A target maximum zone-centre phonon frequency without LO shift: choosing among crystals of space group P4/mmm

The task: among 14 crystals of space group P4/mmm, find one with a maximum zone-centre phonon frequency without LO shift of 154.0 cm⁻¹, within 20.0 cm⁻¹. Each candidate takes a PET-OMat-S calculation in UPET, run one after another.

We start from the mean nearest-neighbour distance values of the candidates, which come from earlier calculations:

```json
[
  {"candidate": "PtW", "mean nearest-neighbour distance (Å)": 2.74},
  {"candidate": "Mn4In5Ni", "mean nearest-neighbour distance (Å)": 2.83},
  {"candidate": "Sr3HfMn2O9", "mean nearest-neighbour distance (Å)": 2.11},
  {"candidate": "BeFeCo2", "mean nearest-neighbour distance (Å)": 2.36},
  {"candidate": "VCo4Ru5", "mean nearest-neighbour distance (Å)": 2.54},
  {"candidate": "InCuAu2", "mean nearest-neighbour distance (Å)": 2.88},
  {"candidate": "CsYV2O6", "mean nearest-neighbour distance (Å)": 2.10},
  {"candidate": "ScVPb2O6", "mean nearest-neighbour distance (Å)": 2.11},
  {"candidate": "Fe2Co4GePb", "mean nearest-neighbour distance (Å)": 2.51},
  {"candidate": "KTi2AlO6", "mean nearest-neighbour distance (Å)": 2.06},
  {"candidate": "NbGaCo2", "mean nearest-neighbour distance (Å)": 2.54},
  {"candidate": "Re6GePbC2", "mean nearest-neighbour distance (Å)": 2.24},
  {"candidate": "FeCo6Sb", "mean nearest-neighbour distance (Å)": 2.49},
  {"candidate": "SnPbBi2O6", "mean nearest-neighbour distance (Å)": 2.37}
]
```

Earlier results show a rule for crystals of space group P4/mmm: if the mean nearest-neighbour distance is larger, the maximum zone-centre phonon frequency without LO shift is mostly lower. The choice follows this rule.

We start with BeFeCo2. Its maximum zone-centre phonon frequency without LO shift comes out as 420.2 cm⁻¹. Too high. We pick a crystal with a larger mean nearest-neighbour distance, VCo4Ru5 (2.54 Å), and get 218.2 cm⁻¹. Since the value is too high, the next candidate has a larger mean nearest-neighbour distance: Mn4In5Ni with 2.83 Å, giving 198.9 cm⁻¹. That is too high, so the next crystal should have a larger mean nearest-neighbour distance: InCuAu2, with 2.88 Å. It gives 147.3 cm⁻¹. This crystal meets the target within the tolerance, and the search ends after four runs.